### The volume per atom of Sc2AlInN4 (P4/mmm) as a function of strain along [001] under uniaxial stress

At which strain along [001] under uniaxial stress does the volume per atom of Sc2AlInN4 (P4/mmm) come to 10.871 Å³, within 0.004 Å³? I answered this with PET-OMAD-S calculations in UPET 0.3.1. The available settings are -1.5, -1, -0.5 and 0 %. No runs are possible between or beyond these values.

I started at −0.5 %, which gave 10.927 Å³. At this point the result was too high. It is known that stretching a crystal usually gives it more volume, and that told me which side to search on. The next setting was −1 %, with a result of 10.899 Å³. The last two runs put the target at about −1.50 % on a straight line. At −1.5 %, the nearest available setting, I got 10.872 Å³. Since this lies within the tolerance, no further runs were needed. The search took three runs in total.